The goal is a shear modulus of 65.7 GPa, within 5.0 GPa, found among 11 crystals of the Cu3Au type. The shear modulus of each candidate is calculated in turn with PBE in the unnamed code.

For reference, the table below gives the mean nearest-neighbour distance of the candidates, taken from earlier calculations.

<table>
<tr><th>candidate</th><th>mean nearest-neighbour distance (Å)</th></tr>
<tr><td>FePd3</td><td>2.75</td></tr>
<tr><td>YPb3</td><td>3.46</td></tr>
<tr><td>LaPd3</td><td>2.99</td></tr>
<tr><td>TaCo3</td><td>2.57</td></tr>
<tr><td>FeIr3</td><td>2.70</td></tr>
<tr><td>TiPd3</td><td>2.78</td></tr>
<tr><td>MgPd3</td><td>2.81</td></tr>
<tr><td>Sc3Tl</td><td>3.21</td></tr>
<tr><td>ScPd3</td><td>2.83</td></tr>
<tr><td>Mg3In</td><td>3.19</td></tr>
<tr><td>CoAu3</td><td>2.87</td></tr>
</table>

Among crystals of the Cu3Au type, a larger mean nearest-neighbour distance has mostly gone with a lower shear modulus in earlier results. That guides the choice here. The search opens with TaCo3, whose shear modulus is 141.1 GPa. The last result sits above the target. Next comes LaPd3, with its larger mean nearest-neighbour distance of 2.99 Å, and it gives 45.8 GPa. Drawing a straight line through the last two results, the target should lie near a mean nearest-neighbour distance of 2.90 Å. The closest remaining candidate is CoAu3 (2.87 Å), which gave 17.2 GPa. The rule of thumb fails for CoAu3, whose result moved away from the target. The mean nearest-neighbour distance is clearly not the whole story. Since the result is too low, we turn to FePd3, which has a smaller mean nearest-neighbour distance (2.75 Å). It gives 67.2 GPa. This is the one. No further candidates are needed.